Here are 8 crystals of three elements. We want one whose energy of the first bright exciton comes to 4.13 eV, within 0.03 eV. Candidates are calculated one after another with HSE06+BSE in VASP. The crystal structures were relaxed beforehand with PBEsol. Before any calculation, the mean atomic mass of every candidate is at hand:

```
candidate        mean atomic mass (u)
HfTiO4 (P2_1/m)                  48.4
MgV2O6 (C2/m)                    24.7
KTaO3 (R-3)                      53.6
ZrHfO4 (P2_1/m)                  55.6
LiTaO3 (R3c)                     47.2
Mg2GeO4 (I-42d)                  26.5
MgNb2O6 (C2/m)                   34.0
MgTa2O6 (C2/m)                   53.6
```

Among crystals of three elements, a higher mean atomic mass usually goes with a higher energy of the first bright exciton. The search uses this as a guide.

Starting with MgTa2O6, we get 4.86 eV. That is too high, so the next candidate should have a lower mean atomic mass. The choice is HfTiO4, whose mean atomic mass is 48.4 u. It gives 4.12 eV. It lies within the tolerance, so this is the crystal that was sought. The search took two runs.